**Finding the biaxial strain in the (001) plane that gives Al2O3 (Pna2_1) a chosen volume per atom**

The biaxial strain in the (001) plane is varied until the volume per atom of Al2O3 (Pna2_1), calculated with r2SCAN in the unnamed plane-wave code, lies within 0.02 Å³ of 8.86 Å³. The choice is limited to -2, -1, 0, +1 and +2 %, since runs are possible only there.

A first run at 0 % yields 8.98 Å³. -2 % comes next and gives 8.75 Å³. It was chosen because the value so far is too high and stretching a crystal usually gives it more volume. By a straight line through the last two points the target lies at about -1.0 %. The run at -1 %, nearest to it, gives 8.86 Å³. That is close enough to 8.86 Å³. The search needed three runs in all.